Screening of crystals of space group R3 for a specified maximum zone-centre phonon frequency without LO shift

We require a crystal, from 12 crystals of space group R3, whose maximum zone-centre phonon frequency without LO shift is 374.2 cm⁻¹ (tolerance 10.0 cm⁻¹). Each candidate is calculated in turn with the unnamed code at the PBEsol level.

The volume per atom of each candidate is known from earlier calculations and is listed below.

| candidate | volume per atom (Å³) |
|---|---|
| Cd2GeSnO6 | 11.353 |
| AlGa2InSe6 | 22.007 |
| Al4NiPt3 | 13.897 |
| Ni3SeO6 | 9.579 |
| KLiTa2O6 | 12.295 |
| GdGa3O6 | 10.730 |
| Co4Si3Ge | 10.883 |
| Mg2SiGeO6 | 9.306 |
| AlGa2InS6 | 18.656 |
| TiZn2GeO6 | 9.843 |
| AlGa2InO6 | 10.131 |
| InNi2BiO6 | 10.732 |

Among crystals of space group R3, a larger volume per atom has generally gone with a lower maximum zone-centre phonon frequency without LO shift in earlier results, and the search is steered accordingly.

The first candidate is InNi2BiO6, with a maximum zone-centre phonon frequency without LO shift of 527.8 cm⁻¹. Since the value is too high, the search moves to a larger volume per atom and takes Al4NiPt3 (13.897 Å³), which yields 372.2 cm⁻¹. This is the crystal sought, and the search ends after two runs.